Using PET-OMAD-S+D3(BJ) in UPET, candidates from 8 crystals of space group Cm are calculated in turn to find a Young's modulus of 62.61 GPa, within 6.00 GPa.

Earlier calculations give the mean nearest-neighbour distance of every candidate:

```
candidate	mean nearest-neighbour distance (Å)
GaIn4Sb2As3	2.58
YAl4GaN6	1.91
YSc5GaN7	2.18
Al5GaSb2P4	2.39
AlGaIn3As5	2.49
Mg2ZnSi3N6	1.77
Al5GaAs2P4	2.36
BiSb3Se2S4	2.71
```

In crystals of space group Cm, mean nearest-neighbour distance is a useful guide, since earlier results mostly pair a larger mean nearest-neighbour distance with a lower Young's modulus.

First candidate: YSc5GaN7, with a Young's modulus of 337.09 GPa. The value lies above the target. A larger mean nearest-neighbour distance is called for, and BiSb3Se2S4, at 2.71 Å, gives 58.19 GPa. That matches the target of 62.61 GPa within the tolerance. Search done after two runs.